### Which of the crystals of four elements meets a set band gap

Which of 15 crystals of four elements has a band gap of 3.0 eV, within 0.2 eV? To answer this, HSE03 calculations in VASP were run for one candidate at a time. All structures were taken from prior relaxations with PBE. The table below gives the known mean atomic mass of every candidate.

| candidate | structure | mean atomic mass (u) |
|---|---|---|
| InSbAsP | Pmm2 | 85.6 |
| ScAl2Ga3N6 | P3m1 | 32.7 |
| Li12I2BrCl9 | C2/m | 30.7 |
| AlBSbAs | R3m | 58.6 |
| Fe2RuBiO6 | R3 | 51.8 |
| Hf2TiSnO8 | P-42m | 54.3 |
| HfTiPb2O6 | I4mm | 73.7 |
| AlInSbAs | Pmm2 | 84.6 |
| CsPbBr2Cl | P4/mmm | 107.1 |
| Li2TaNbO6 | R3 | 38.4 |
| Y2GeSnO7 | Cm | 43.7 |
| KNaNb2O6 | R3m | 34.4 |
| K3PSe2S2 | Fmm2 | 46.3 |
| Cd6TeSe2S3 | P3m1 | 88.0 |
| Si3GeN4O2 | P1 | 24.5 |

The choice of candidates followed a trend seen in earlier results for crystals of four elements: where the mean atomic mass was higher, the band gap was mostly smaller. First, ScAl2Ga3N6 was calculated. Its band gap came out as 3.5 eV. Since the value exceeded the target, Li2TaNbO6 was chosen for its higher mean atomic mass of 38.4 u. Its result was 5.4 eV. For Li2TaNbO6, the value went the wrong way despite the rule of thumb. The mean atomic mass alone did not decide the outcome, and the search went on. Since the value exceeded the target, AlBSbAs was chosen for its higher mean atomic mass of 58.6 u. Its result was 1.2 eV. A linear estimate from the last two results placed the target near a mean atomic mass of 49.9 u. The closest candidate left was Fe2RuBiO6, at 51.8 u, which gave 0.0 eV. With Fe2RuBiO6 the result moved away from the target, contrary to the rule of thumb. More than the mean atomic mass was involved, so the search went on. Since the value fell short of the target, Y2GeSnO7 was chosen for its lower mean atomic mass of 43.7 u. Its result was 4.7 eV. Linear estimate of the mean atomic mass at the target: about 46.6 u. Nearest remaining candidate: K3PSe2S2 (46.3 u). Result: 3.0 eV. This crystal met the target, so the search stopped here.